The question is at which pressure the density of TiNbW2C4 (Pmm2) reaches 10.873 g/cm³, within 0.020 g/cm³. I answered it with r2SCAN calculations in GPAW 26.7.0. For this I'm restricted to runs at 0, 5, 10 and 15 GPa.

First I tried 0 GPa. That gives 10.693 g/cm³.

The result so far is too low, and pressure raises the density. That points to 10 GPa, and the run there gave 11.032 g/cm³.

Fitting a straight line to the last two points puts the target near 5.3 GPa, so I ran the closest available setting, 5 GPa, and got 10.867 g/cm³.

That meets the target within the tolerance, after three runs.